Finding the pressure that gives In2CdGeO6 (P-6m2) the wanted density

For In2CdGeO6 (P-6m2), which pressure gives a density of 6.7 g/cm³ within 0.1 g/cm³? Calculations with MACE-MPA-0 in MACE answer this. Runs are possible at 0, 5, 10 and 15 GPa only.

The first run is at 0 GPa. It gives 6.1 g/cm³. Current result: too low. From physics, pressure raises the density. So the search moves to 10 GPa. Result: 6.7 g/cm³. This is within the tolerance. The search ends after two runs.